A formation energy of 0.134 eV/atom, within 0.030 eV/atom, is the target for a search among 13 crystals that contain ruthenium. The calculations use PBEsol in VASP 6.6.1, one candidate after another. The table gives the mean nearest-neighbour distance of the candidates, known from earlier calculations.

| candidate | structure | mean nearest-neighbour distance (Å) |
|---|---|---|
| PdRuGe | P4/nmm | 2.455 |
| NiRuSi2 | P4/mmm | 2.454 |
| Ni2RuMo | Pmmm | 2.524 |
| MnAlRu6 | P4/mmm | 2.607 |
| Ni2PtRu3 | Cmmm | 2.573 |
| Ni2PdRuGe4 | Pm | 2.399 |
| RuMoN2 | P6_3/mmc | 2.129 |
| Al4NiCuRhRu | Pm | 2.525 |
| Ba2ZrRuO6 | P4/mmm | 2.189 |
| CoRhRu | P3m1 | 2.537 |
| Al4CuRu | R-3m | 2.498 |
| Al4NiRu | R-3m | 2.463 |
| Ir6Ru | C2/m | 2.686 |

The search is guided by a trend seen in earlier results for crystals that contain ruthenium: where the mean nearest-neighbour distance is larger, the formation energy is mostly higher as well.

1. The first candidate is PdRuGe, with a formation energy of -0.111 eV/atom.
2. The result is too low. A crystal with a larger mean nearest-neighbour distance follows, Al4CuRu at 2.498 Å, and gives -0.241 eV/atom.
3. This goes against the rule of thumb: the value for Al4CuRu lies further from the target. Other factors besides the mean nearest-neighbour distance play a part. To raise the result, a crystal with a larger mean nearest-neighbour distance is taken: Ni2PtRu3 (2.573 Å). Its result is 0.148 eV/atom.

At 0.148 eV/atom, Ni2PtRu3 reaches the target of 0.134 eV/atom, after three runs.